This section searches 10 crystals of space group I4/mmm for a formation energy of -0.779 eV/atom, with a tolerance of 0.090 eV/atom. Each candidate is calculated in turn with PBEsol using Quantum ESPRESSO 7.5. Each candidate's mean atomic mass is known in advance and appears in the following table.

```
candidate,mean atomic mass (u)
SrLi2Nb2O7,33
Zr3Hf2N5,70
K2CdCl2F2,43
CaLaBi,129
YSc2InN4,44
Ba3Zr2S7,68
Ca2ZnN2,35
TaNi3,89
K2SrNb2O7,39
AgAuSn,141
```

The choice of candidates is guided by earlier results for crystals of space group I4/mmm, in which a higher mean atomic mass mostly coincides with a higher formation energy.

First, AgAuSn is calculated, giving a formation energy of -0.131 eV/atom. The result lies above the target. The search therefore moves to CaLaBi, whose mean atomic mass is lower at 129 u, and obtains -0.780 eV/atom. This crystal matches the target -0.779 eV/atom, so the search stops here after two runs.